This section searches for the biaxial strain in the (0001) plane that brings the volume per atom of NbN (NiAs type) to 10.498 Å³, within 0.030 Å³. All runs use r2SCAN in the unnamed plane-wave code. Our runs are limited to the settings -2, -1, 0, +1 and +2 %.

At 0 %, our first run yields 10.655 Å³.

The current value is too high, and stretching a crystal usually gives it more volume. The next setting is therefore -2 %. It returns 10.335 Å³.

A straight line through the last two runs reaches the target at about -1.0 %. The nearest available setting is -1 %, which gives 10.493 Å³.

The search stops here, with three runs in total, because this value matches 10.498 Å³ closely enough.